I want the pressure at which Ga8Se5S3 (P3m1) has a lattice parameter c of 30.66 Å, to within 0.06 Å. The runs are r2SCAN+D3(BJ) calculations in the unnamed code. My calculations are restricted to 0, 0.5, 1 and 2 GPa, so the answer has to come from those runs.

First run at 0 GPa: 31.78 Å. The value so far is too high. Since pressure usually shortens the lattice parameters, I moved to 1 GPa, which gives 31.12 Å. Taking the last two points as a straight line puts the target at roughly 1.70 GPa, so I go to 2 GPa, the nearest setting. It gives 30.68 Å. This is close enough to 30.66 Å, and the search ends.

For reference, here are all the runs, in the order I ran them.

```json
[
  {"pressure (GPa)": 0, "c (Å)": 31.78},
  {"pressure (GPa)": 1, "c (Å)": 31.12},
  {"pressure (GPa)": 2, "c (Å)": 30.68}
]
```